Co3Ni2Si10 (C2/m): finding the strain along [010] under uniaxial stress that gives the wanted transverse strain

We look for the strain along [010] under uniaxial stress at which the transverse strain of Co3Ni2Si10 (C2/m) reaches 0.50 %, within 0.10 %, and answer this with MACE-MPA-0 calculations in MACE. At present the workflow accepts just the settings -3, -1.5, +1.5 and +3 %.

Our first run uses +3 % and returns −0.88 %. The result so far is too low. Since a crystal that is stretched in one direction usually shrinks across it, the search moves to −1.5 %, which gives 0.52 %. This lies within the tolerance, and the search closes after two runs. An interpolation between the runs puts the exact value of 0.50 % at about −1.44 %.